**Finding the strain along [11-20] under uniaxial stress at which Zr3O (R-3c) reaches a target volume per atom**

To find the strain along [11-20] under uniaxial stress that brings the volume per atom of Zr3O (R-3c) to 18.181 Å³ (tolerance 0.008 Å³), we ran a series of PET-OMat-S calculations in UPET. Within this study, runs can be made at 0, +0.75, +1.5 and +2.25 % and at no other setting.

At 0 %, the initial calculation yields 18.026 Å³.

At this stage the result was too low. It is known that stretching a crystal usually gives it more volume, so +0.75 % was chosen next, giving 18.076 Å³.

Linear estimation from the last two results places the target near +2.32 %, so we ran +2.25 %, which yields 18.183 Å³.

This lies within the tolerance, and the search for 18.181 Å³ ended after three runs.

For completeness, the table below gives every run described above in chronological order.

```json
[
  {"strain (%)": 0, "volume per atom (Å³)": 18.026},
  {"strain (%)": 0.75, "volume per atom (Å³)": 18.076},
  {"strain (%)": 2.25, "volume per atom (Å³)": 18.183}
]
```